Choice of pressure for a target minimum direct gap of MgCdSn2O6 (R3)

The aim is to find the pressure at which the minimum direct gap of MgCdSn2O6 (R3) reaches 1.829 eV, within 0.010 eV. Calculations with LDA in CP2K are used. All structures had been relaxed with PBEsol before these calculations. Calculations are available only at 0, 2.5, 5 and 10 GPa.

The first run, at 0 GPa, gives 1.671 eV. With the value of the first run too low at the extreme setting, the search can proceed in one direction only. It continues with 5 GPa, giving 1.829 eV. The result is within tolerance, which ends the search after two runs.